Which of the crystals that contain indium has the required mean nearest-neighbour distance

Exercise: which of 9 crystals that contain indium has a mean nearest-neighbour distance of 2.639 Å, within 0.020 Å? The mean nearest-neighbour distance is calculated one candidate at a time with optB88-vdW in SIESTA.

The candidates and their known mean atomic masses:

| candidate | structure | mean atomic mass (u) |
|---|---|---|
| LiInNCl | R3m | 42.80 |
| InBSbP | R3m | 69.59 |
| Al2GaInP4 | Pm | 45.30 |
| YInSi2O7 | C2 | 33.81 |
| In2AsP | P3m1 | 83.88 |
| Ga2In4TeSe5 | Cm | 93.43 |
| In2SbAs | P3m1 | 106.58 |
| InAgO | Pma2 | 79.56 |
| YScIn2N4 | Cm | 52.44 |

Among crystals that contain indium, a higher mean atomic mass mostly goes with a larger mean nearest-neighbour distance, according to earlier results. The search uses this rule.

1. The first candidate is LiInNCl. Its mean nearest-neighbour distance comes out as 2.326 Å.
2. This is too low, so a crystal with a higher mean atomic mass is tried next: InBSbP, whose mean atomic mass is 69.59 u. It gives 2.227 Å.
3. The result for InBSbP moved away from the target, against the rule of thumb. The mean atomic mass is therefore not the only factor. The search continues. With the result below the target, I move to In2SbAs, whose mean atomic mass of 106.58 u is higher. The calculation gives 2.745 Å.
4. Drawing a straight line through the last two points gives a target mean atomic mass of about 99.01 u. The candidate closest to this is Ga2In4TeSe5, with 93.43 u. It yields 2.648 Å.

This crystal is the one sought, and the search ends.